For W3MoSi8 (C2/m), I searched for the pressure that sets its lattice parameter c to 8.45 Å, within 0.01 Å, using PET-OMat-S in UPET. The settings available to me were limited to 0, 2.5, 5 and 10 GPa.

I began with 0 GPa, which gives 8.51 Å. So far the value was too high. It is well established that pressure usually shortens the lattice parameters, so the next setting to try was 2.5 GPa, and it gave 8.48 Å.

The linear estimate from the last two runs is about 5.0 GPa. The nearest setting I can use is 5 GPa, which gives 8.45 Å. That is close enough to the target of 8.45 Å, so the search ends after three runs.